Candidates from a set of 13 crystals that contain yttrium are calculated in turn, with LDA in CP2K, until one has a maximum zone-centre phonon frequency without LO shift within 20.00 cm⁻¹ of 638.94 cm⁻¹.

The table gives the known mean atomic mass for every candidate.

```
candidate	mean atomic mass (u)
YP6 (Pm-3m)	39
Y2BiO2 (I4/mmm)	84
YScP2 (P4/mmm)	49
LaYO3 (P3m1)	55
YAlN2 (P4/mmm)	36
LaYS3 (P3m1)	65
YScAs2 (P4/mmm)	71
YScN2 (P4/mmm)	40
Y2O3 (P-3m1)	45
YAlO3 (R-3c)	33
YGaN2 (I4_1/amd)	47
YPO4 (I4_1/amd)	31
YGaCu2S4 (I-4)	52
```

Previous results for crystals that contain yttrium relate the two properties. Those with a higher mean atomic mass mostly have a lower maximum zone-centre phonon frequency without LO shift, and this directs the choice. The calculation for YGaCu2S4, the first candidate, yields 355.73 cm⁻¹. The value lies below the target. Next comes YAlO3, which has a lower mean atomic mass, namely 33 u, and gives 781.61 cm⁻¹. The last two results, taken on a straight line, point to a mean atomic mass near 39 u. The next candidate is therefore YP6, at 39 u, which gives 500.62 cm⁻¹. A linear estimate places the target at a mean atomic mass of about 36 u. Among those not yet calculated, YAlN2 comes closest with 36 u. It yields 630.20 cm⁻¹. The result matches the target of 638.94 cm⁻¹ within the tolerance. This crystal is the one looked for.